The aim here is to find the thickness of a film with (110) faces at which the band gap of PbTe (rock salt) equals 1.01 eV to within 0.02 eV. The calculations use PBE as implemented in SIESTA. Calculations are available only at 4.6, 9.3, 13.9 and 18.6 Å.

Beginning at 4.6 Å, the calculation returns 1.25 eV. A value that is too high at the extreme setting of the range leaves only one direction open. The search continued with 9.3 Å and obtained 1.02 eV. This meets the target 1.01 eV within the tolerance, and no further run is needed.